### Finding a chosen bulk modulus in one of the crystals of space group I-4m2

Which of 12 crystals of space group I-4m2 has a bulk modulus of 31.7 GPa, within 7.0 GPa? The bulk modulus is calculated for one candidate at a time, with SevenNet-l3i5 in SevenNet. Earlier calculations give the formation energy for every candidate. These values are listed here.

| candidate | formation energy (eV/atom) |
|---|---|
| VCoB2 | -0.642 |
| LuNbSi2O8 | -2.893 |
| CdHg4Te5 | -0.233 |
| Si2Sn3C | 0.523 |
| AlGa4SbAs4 | -0.325 |
| ZrHfSiGeO8 | -2.837 |
| Ti4PC | -0.613 |
| Cd2HgSe2S | -0.490 |
| Zn3Te2S | -0.549 |
| LuTaSi2O8 | -2.986 |
| Si3Ge5Sn2 | 0.037 |
| CdHg2Te2Se | -0.277 |

The search relies on earlier results for crystals of space group I-4m2. In these, the bulk modulus is mostly lower where the formation energy is higher.

Candidate 1 is LuNbSi2O8. The calculated bulk modulus is 214.6 GPa. The result is above the target. CdHg4Te5 has a higher formation energy (-0.233 eV/atom) and is tried next. It gives 33.6 GPa. This crystal fits. The search is complete after two runs.